Which of 11 crystals that contain aluminium has a minimum direct gap of 3.936 eV, within 0.050 eV? To answer this, the minimum direct gap is calculated candidate by candidate at the LDA level using CP2K 2026.2. The mean nearest-neighbour distance of each candidate, known from earlier calculations, is listed below.

```
candidate   structure  mean nearest-neighbour distance (Å)
GaAl3As4        P-4m2                                2.436
Al2GaInSb4         Cm                                2.648
AlGa4In3P8         Pm                                2.373
Al3InAs4          R3m                                2.453
AlBN2             R3m                                1.630
ZnAl2Te4        P-42m                                2.622
Al7SbAs5P         R3m                                2.434
Al2BP3           P3m1                                2.151
ScAlCu2O4        P2/m                                1.859
AlGa2InP4          Cm                                2.364
Al3InSb4          R3m                                2.655
```

Earlier results for crystals that contain aluminium indicate that those with a larger mean nearest-neighbour distance mostly have a smaller minimum direct gap, and this trend guides the choice of candidates.

The search starts with Al2GaInSb4, yielding 0.469 eV. The result is below the target, so AlBN2, with a smaller mean nearest-neighbour distance of 1.630 Å, is calculated next and gives 3.971 eV. This crystal therefore meets the criterion of 3.936 eV, and the search concludes after two runs.